**Finding the biaxial strain in the (0001) plane that gives SrZrN2 (R-3m) the wanted mean nearest-neighbour distance**

The goal is a mean nearest-neighbour distance of 2.3578 Å for SrZrN2 (R-3m), with a tolerance of 0.0010 Å, and the setting we vary is the biaxial strain in the (0001) plane. Each run is a PET-MAD-S 1.6 calculation in UPET 0.3.1. The set of possible runs is limited to -2.4, -1.6, -0.8 and 0 %.

Starting at -1.6 %, the result is 2.3474 Å. The current value is too low. It is known that stretching a crystal usually moves its atoms apart. Following that, the next setting is 0 %, with a result of 2.3674 Å. A straight line through the last two results hits the target at roughly -0.77 %. The nearest setting to that is -0.8 %, which gives 2.3573 Å. So the result falls within the tolerance, and the search is finished after three runs.